Which pressure gives ScSb (rock salt) a product of resistivity and mean free path of 34.72 ×10⁻¹⁶ Ω m², to within 0.20 ×10⁻¹⁶ Ω m²? This is determined by calculations with PBEsol in the unnamed plane-wave code. Runs are possible at 0, 1.5, 3 and 6 GPa only.

A first calculation at 1.5 GPa yields 35.89 ×10⁻¹⁶ Ω m². Too high. To find the direction, a second run follows at 6 GPa, giving 32.70 ×10⁻¹⁶ Ω m². From the last two runs, a linear estimate gives roughly 3.2 GPa. The closest setting that can be used is 3 GPa. It yields 34.69 ×10⁻¹⁶ Ω m². That meets the target of 34.72 ×10⁻¹⁶ Ω m². Search complete.